Progress on adjusting biaxial strain in the (001) plane to bring the band gap of Si3N4 (I-43d) to a target value

At which biaxial strain in the (001) plane does Si3N4 (I-43d) reach a band gap of 3.802 eV, within 0.007 eV? We settle this with PBEsol calculations done in SIESTA 5.4.2. The calculations can be done at 0, +0.5, +1 and +1.5 % and at no other settings.

The search begins at 0 %, with a result of 3.848 eV. The first run already used the setting at the end of the range, and its value came out too high. Only settings on one side remain, so the next run used +0.5 %, which gave 3.798 eV. The value is within the tolerance, and we stopped the search at this point, after two runs in total.